### The effective hole mass of Rb2Te (P6_3/mmc) as a function of pressure

Using SCAN in VASP 6.6.1, we search for the pressure that gives Rb2Te (P6_3/mmc) an effective hole mass of 0.44 mₑ, within a tolerance of 0.01 mₑ. The crystal structures had been relaxed beforehand, using LDA. Calculations can be done at 0, 1.5, 3, 4.5 and 6 GPa and at no other settings.

At 0 GPa, the first result is 0.51 mₑ. We started at the edge of the range and landed too high. From here the search can only go one way, so we try 1.5 GPa. This gives 0.47 mₑ. From a linear estimate, the target should lie near 2.6 GPa. The closest setting available is 3 GPa, giving 0.44 mₑ. This lands close enough to 0.44 mₑ, and we stop.